Among 11 crystals of three elements, one with a maximum zone-centre phonon frequency without LO shift of 134 cm⁻¹, within 20 cm⁻¹, was sought. Candidates were calculated one after another with PBEsol in Quantum ESPRESSO 7.5. For reference, the candidates' bulk moduli from earlier calculations were as follows.

| candidate | bulk modulus (GPa) |
|---|---|
| Mg2SiSe4 (spinel) | 64 |
| Ti3InN (Pm-3m) | 168 |
| Al2CuRh (Heusler) | 172 |
| HfVB2 (P4/mmm) | 200 |
| TiGeO4 (Cmmm) | 229 |
| LiAlCu2 (Heusler) | 102 |
| K2IBr (P4/mmm) | 14 |
| Ca3AsI3 (Pm-3m) | 33 |
| LiNbS2 (P6_3/mmc) | 88 |
| BaAgAs (P-6m2) | 53 |
| Ga2IrRu (Heusler) | 241 |

The search drew on earlier results for crystals of three elements, in which a higher bulk modulus mostly coincided with a higher maximum zone-centre phonon frequency without LO shift.

Candidate 1, LiAlCu2, gave a maximum zone-centre phonon frequency without LO shift of 442 cm⁻¹. Too high. A lower bulk modulus was sought, and K2IBr, at 14 GPa, gave 137 cm⁻¹. This crystal met the target, so the search stopped here.